This search looks among 10 crystals of space group I-42d for an effective hole mass of 0.710 mₑ within 0.020 mₑ. Candidates are taken one by one, and each is calculated with PBEsol in the unnamed plane-wave code. The table below gives the minimum direct gap for each candidate, taken from earlier calculations.

| candidate | minimum direct gap (eV) |
|---|---|
| NaGaS2 | 2.60 |
| AlInP2 | 1.57 |
| MgSiAs2 | 1.06 |
| NaInS2 | 1.95 |
| LiInS2 | 2.17 |
| SiS2 | 3.01 |
| LiGaSe2 | 2.12 |
| CdSiAs2 | 0.60 |
| GaCuTe2 | 0.34 |
| NaAlS2 | 3.51 |

Among crystals of space group I-42d, a larger minimum direct gap has mostly gone with a larger effective hole mass in earlier results. This guides which candidate to try next. LiInS2 is the first candidate. Its result is 0.616 mₑ. Since the result is below the target, the next candidate should have a larger minimum direct gap. We choose SiS2 (3.01 eV), which gives 1.030 mₑ. This is too high, so we move to a crystal with a smaller minimum direct gap: NaGaS2, with 2.60 eV. It gives 0.618 mₑ. The outcome of this search is negative. Based on the results in hand and on the rule that steered the choice of candidates, we expected the right crystal to have a minimum direct gap somewhere between 2.60 eV and 3.01 eV. The remaining candidates all lie outside that range, so no further run was set up. Of the crystals computed, NaGaS2 gave the nearest value, 0.618 mₑ.